PET-OMat-S calculations in UPET are run on 10 crystals of three elements, one at a time, until one shows a Debye temperature of 194.7 K within 10.0 K. From earlier calculations, the candidates have the following mean nearest-neighbour distances:

```
candidate  structure  mean nearest-neighbour distance (Å)
Co2Pd5Pt      P4/mmm                                2.731
Pb5TeS4         C2/m                                2.995
FeCoPd          Imm2                                2.494
Si6PbC7        I-4m2                                1.928
Mg2HgAs2        P3m1                                2.752
NaPdSi2         Cmcm                                2.573
Hf3VO8          Pmmm                                2.142
Zr2V3Zn         R-3m                                2.700
CoPdSi2       P4/mmm                                2.480
Fe3GeC         Pm-3m                                2.016
```

The choice follows a trend from earlier results for crystals of three elements: where the mean nearest-neighbour distance is larger, the Debye temperature is mostly lower. The first calculation, for Co2Pd5Pt, gives a Debye temperature of 320.4 K. The last result is above the target, so Pb5TeS4 follows, whose mean nearest-neighbour distance of 2.995 Å is larger. It yields 197.8 K. The result meets the target, so this crystal ends the search.